This search concerns Al3Ni2 (P-3m1): which pressure brings its mean nearest-neighbour distance to 2.400 Å, within 0.001 Å? Each run is a calculation with PBEsol in the unnamed plane-wave code. The available settings are limited to 0, 2, 4 and 6 GPa, and no runs can be made at other values.

At 0 GPa, the first calculation yields 2.419 Å. It is known that pressure usually brings the atoms closer together. With the current value too high, this points to 2 GPa as the next setting, which gives 2.409 Å. By a linear estimate from the last two runs, the target lies near 3.8 GPa. The closest available setting, 4 GPa, gives 2.400 Å. The target is 2.400 Å, and this result falls within the tolerance. The search ends after three runs.